This search goes through 9 crystals of space group I-4m2 one at a time, calculating the mean nearest-neighbour distance with r2SCAN in GPAW, until one reaches 2.701 Å within 0.020 Å.

Below, for each candidate, is its mean atomic mass, which is known beforehand.

| candidate | mean atomic mass (u) |
|---|---|
| Ga2InSb2As | 95 |
| GeSb2Se4 | 90 |
| GeBi2S4 | 88 |
| GeSb2S4 | 63 |
| AlGa2As2P | 58 |
| Ga2CuAsS2 | 57 |
| GeSb2Te4 | 118 |
| GaSi | 49 |
| Sc2AsPO8 | 27 |

Earlier results for crystals of space group I-4m2 show that those with a higher mean atomic mass mostly have a larger mean nearest-neighbour distance, which guides the choice here. We begin with GeSb2Se4. Its mean nearest-neighbour distance is calculated as 2.814 Å. Too high. Moving to a lower mean atomic mass, we try GeBi2S4 (88 u), which gives 2.743 Å. That is too high, so a crystal with a lower mean atomic mass is next: GeSb2S4, whose mean atomic mass is 63 u. It gives 2.697 Å. This crystal is the one sought, and the search ends.